**Pressure and the minimum optical phonon frequency of ZrO2 (P4_2/nmc)**

The aim was to find the pressure at which the minimum optical phonon frequency of ZrO2 (P4_2/nmc) reached 104.05 cm⁻¹, within 2.00 cm⁻¹. Each run was an r2SCAN calculation in VASP. Only 0, 2.5, 5 and 7.5 GPa were available as settings for the runs.

A first run was made at 2.5 GPa, giving 118.25 cm⁻¹. The value exceeded the target, and one run alone gave no direction. A run at 7.5 GPa followed and gave 149.18 cm⁻¹. A straight line through the last two runs reached the target at about 0.2 GPa. The nearest available setting was 0 GPa, which gave 102.88 cm⁻¹. That value was close enough to 104.05 cm⁻¹, and the search stopped there, having taken three runs.